The task is to find which of 11 crystals of space group I-4m2 has an effective electron mass of 0.135 mₑ, within 0.020 mₑ. The effective electron mass is calculated for one candidate at a time with SCAN in VASP 6.6.1. Values of minimum direct gap for each candidate, from earlier calculations, are listed below.

```
candidate  minimum direct gap (eV)
CsScF4                        7.24
ZrGeO4                        3.87
Mg4CdO5                       2.31
Al3Sb2As                      1.21
Si2SnC3                       2.05
Al2InAs3                      1.46
KGaF4                         6.09
Al2GaAs3                      1.62
Al2InSb3                      1.02
KAlF4                         7.46
CsGaF4                        6.47
```

Earlier results show that effective electron masses of crystals of space group I-4m2 mostly rise with their minimum direct gaps. The choice of candidates follows this. The search starts with KGaF4, which gives 0.659 mₑ. Since the value is above the target, Mg4CdO5 is chosen next for its smaller minimum direct gap of 2.31 eV. It yields 0.404 mₑ. The result exceeds the target. The next candidate has a smaller minimum direct gap: Al2InAs3 (1.46 eV), which gives 0.092 mₑ. Fitting a straight line to the last two points, the target corresponds to a minimum direct gap near 1.58 eV. Al2GaAs3, at 1.62 eV, is the nearest candidate left and yields 0.122 mₑ. This crystal is the one sought, and the search ends.